Among 8 crystals that contain germanium, we look for one with a minimum direct gap of 1.08 eV, to within 0.10 eV. Candidates are calculated one after another with HSE06 in PySCF. The structures used here are those relaxed with LDA. The candidates, with their known mean atomic mass:

| candidate | structure | mean atomic mass (u) |
|---|---|---|
| GeO2 | Fd-3m | 35 |
| SiGe3 | P3m1 | 61 |
| GeS2 | I-42d | 46 |
| Si2Ge3Sn | Imm2 | 65 |
| GeTe | R3m | 100 |
| SiGe | zinc blende | 50 |
| SiGe3 | C2/m | 61 |
| Si3Ge | R-3m | 39 |

Within crystals that contain germanium, earlier results show that candidates with a higher mean atomic mass mostly have a smaller minimum direct gap. The next candidate is chosen accordingly.

The search begins with GeS2, which gives 3.72 eV. Too high, so a higher mean atomic mass is chosen: Si2Ge3Sn, at 65 u. Result: 1.14 eV. This crystal meets the target 1.08 eV within the tolerance, so it is the one sought. The search ends after two runs.